Which of the crystals that contain lead has the wanted longitudinal speed of sound

Of 13 crystals that contain lead, I want the one whose longitudinal speed of sound is 4.73 km/s, within 0.09 km/s. Calculations with PET-MAD-S 1.6 in UPET 0.3.1 are done for one candidate at a time. For each candidate, the table below lists the mean nearest-neighbour distance from earlier calculations.

| candidate | structure | mean nearest-neighbour distance (Å) |
|---|---|---|
| Li2InPb | I4/mmm | 2.970 |
| ZnPbSe2 | R-3m | 2.795 |
| Pb5SeS4 | C2/m | 2.992 |
| SrZr2PbS6 | Pmm2 | 2.559 |
| SiGe4SnPb2 | Amm2 | 2.563 |
| BaCa7Pb16 | Pm | 3.255 |
| PtPb3S8 | R-3m | 2.518 |
| Pb2SeS | P4/mmm | 3.042 |
| K2PbBr6 | P4/mnc | 2.884 |
| ZnPbP2 | P-4m2 | 2.445 |
| VAlPb2O6 | Amm2 | 1.944 |
| HfSi3Pb2N8 | C2 | 1.810 |
| CaAl4PbSe8 | P422 | 2.512 |

Earlier results for crystals that contain lead show that those with a larger mean nearest-neighbour distance mostly have a lower longitudinal speed of sound. This guides the choice of the next candidate.

Starting with ZnPbP2, the longitudinal speed of sound is 4.30 km/s. The value falls short, so I move to VAlPb2O6, where the mean nearest-neighbour distance is smaller (1.944 Å). It gives 4.73 km/s. That matches the target of 4.73 km/s, and the search stops after two runs.